Using HSE06@PBE in GPAW, we look for the strain along a shortest lattice vector under uniaxial stress that brings the band gap of InAgI2 (single layer) to 2.726 eV, within 0.004 eV. PBE supplies the relaxed structures on which these calculations rest. The answer has to come from a fixed set of settings, because runs are possible only at -1.6, -0.8, 0, +0.8 and +1.6 %.

We begin at 0 %, which gives 2.756 eV. The value lies above the target. A single run gives no direction, so we add a second run at -0.8 %, which gives 2.725 eV. With this value inside the tolerance, the search is complete after two runs.